**Choice of the biaxial strain in the (0001) plane for a prescribed minimum direct gap of GaAlN2 (P3m1)**

For GaAlN2 (P3m1), the biaxial strain in the (0001) plane required for a minimum direct gap of 2.60 eV within 0.01 eV is located by successive PW91 runs in GPAW. Calculations are available only at the following settings: -1.5, -0.75, 0, +0.75 and +1.5 %.

The search starts at 0 %, giving 2.64 eV. The result is above the target. A single run does not indicate the direction, so −0.75 % is tested next, giving 2.67 eV.

A straight line through the last two runs reaches the target at about +1.00 %. The nearest available setting, +0.75 %, gives 2.60 eV. The target of 2.60 eV is thus reached within tolerance after three runs.